Which pressure gives AlAgTe2 (I-42d) the right band gap

So, for AlAgTe2 (I-42d): which pressure brings its band gap to 2.25 eV, to within 0.02 eV? We'll work it out with HSE06, using VASP. Keep in mind that the choices are 0, 1.5, 3 and 4.5 GPa. We can't do a run at any other setting.

Our first run is at 0 GPa, and it comes out at 2.07 eV. Too low on the first try, and that was at the end of the range, so there is nothing further in that direction. We go to 1.5 GPa, which comes out at 2.20 eV.

We're getting closer, but we need to go further. At 3 GPa we get 2.31 eV. At this point there's nothing left to try: 1.5 GPa and 3 GPa are neighbours, 2.25 eV lies between their results, and both are outside the tolerance. The nearer one is 1.5 GPa, giving 2.20 eV. A linear estimate places the target at about 2.2 GPa.